This entry finds the isotropic strain at which the minimum direct gap of BaTiO3 (cubic perovskite) reaches 1.80 eV, within 0.01 eV. Calculations with PBEsol in the unnamed plane-wave code supply each value. Runs are possible at 0, +0.6, +1.2, +1.8, +2.4 and +3 % only.

The initial setting is 0 %, and the result is 1.89 eV. The first result, from a setting at the end of the range, lies above the target. The remaining settings all lie on one side, and the search picks +0.6 % from them. This run returns 1.88 eV. The value moved toward the target without reaching it. A run further on, at +1.2 %, gives 1.86 eV. A straight line through the last two runs reaches the target at about +3.00 %. The nearest available setting is +3 %, and it gives 1.80 eV. This result is close enough to 1.80 eV, and the search ends after four runs.